## A target elastic constant C12 among crystals of space group P3m1

Which of 9 crystals of space group P3m1 has an elastic constant C12 of 71.10 GPa, within 3.00 GPa? The elastic constant C12 is calculated for one candidate at a time with PBEsol in the unnamed code. The mean nearest-neighbour distance of every candidate is known from earlier calculations and listed below.

| candidate | mean nearest-neighbour distance (Å) |
|---|---|
| GaIn5SbP5 | 2.53 |
| ZnCd3Te4 | 2.74 |
| Si7SnC8 | 1.90 |
| AuPdSnSb | 2.75 |
| MgZn3TeS3 | 2.38 |
| Al4PN3 | 1.95 |
| TiNb2SiC4 | 1.99 |
| MgHgS2 | 2.48 |
| Zn4TeSe2S | 2.42 |

The choice follows a trend from earlier results for crystals of space group P3m1: where the mean nearest-neighbour distance is larger, the elastic constant C12 is mostly lower.

For Zn4TeSe2S, the first candidate, the calculated elastic constant C12 is 45.91 GPa.

The value is too low. Moving to a smaller mean nearest-neighbour distance, we take MgZn3TeS3, whose mean nearest-neighbour distance is 2.38 Å, and obtain 47.56 GPa.

To raise the value, the next choice has a smaller mean nearest-neighbour distance: TiNb2SiC4, with 1.99 Å, giving 139.65 GPa.

The search is complete without a hit. Its guiding rule, applied to the results, places the mean nearest-neighbour distance of the wanted crystal between 1.99 Å and 2.38 Å. All untried candidates fall outside this window. The closest value, 47.56 GPa, was found for MgZn3TeS3.